Search among crystals of space group P-4m2 that contain oxygen for a target density

Calculations with SevenNet-l3i5+D3(BJ) in SevenNet 0.13.0 were made, one candidate at a time, to find which of 12 crystals of space group P-4m2 that contain oxygen had a density of 5.0 g/cm³ within 0.2 g/cm³. The mean atomic mass of each candidate was already known and is listed below.

| candidate | mean atomic mass (u) |
|---|---|
| Al2CO | 20.5 |
| Zr3HfO8 | 48.3 |
| MgZnO2 | 30.4 |
| ScNbO4 | 33.6 |
| YTaO4 | 55.6 |
| YNbO4 | 41.0 |
| ZrHfO4 | 55.6 |
| LaNbO4 | 49.3 |
| NbAlO4 | 30.6 |
| HfSnO4 | 60.2 |
| K3NaTa2Nb2O12 | 44.0 |
| MgCdO2 | 42.2 |

Previous results for crystals of space group P-4m2 that contain oxygen indicated that the density mostly rose with the mean atomic mass, those with a higher mean atomic mass having a higher density. The search followed this.

1. For Al2CO, the first candidate, the density came out as 3.0 g/cm³.
2. Being too low, the result pointed to a higher mean atomic mass. ScNbO4 (33.6 u) was calculated next and gave 5.3 g/cm³.
3. By a straight line through the last two points, the target lay at a mean atomic mass of about 31.9 u. Among the remaining candidates NbAlO4 was nearest (30.6 u) and gave 5.1 g/cm³.

Its result matched 5.0 g/cm³ within the tolerance, which made it the crystal looked for.